The question is which pressure gives BaPbNCl (Pmm2) a lattice parameter b of 5.46 Å, to within 0.01 Å, and it is answered by PBEsol calculations in the unnamed plane-wave code. Here the available settings are 0, 1.5, 3, 4.5 and 6 GPa, and results exist for no others.

A first calculation at 3 GPa yields 5.53 Å. The result up to now is too high. It is known that pressure usually shortens the lattice parameters, so the setting should be changed in that sense, and we therefore try 4.5 GPa, obtaining 5.49 Å. A straight line through the last two runs reaches the target at about 5.6 GPa. The nearest available setting is 6 GPa, which gives 5.46 Å. Since this lies within the tolerance of the target value, we stop here, having made three runs in total.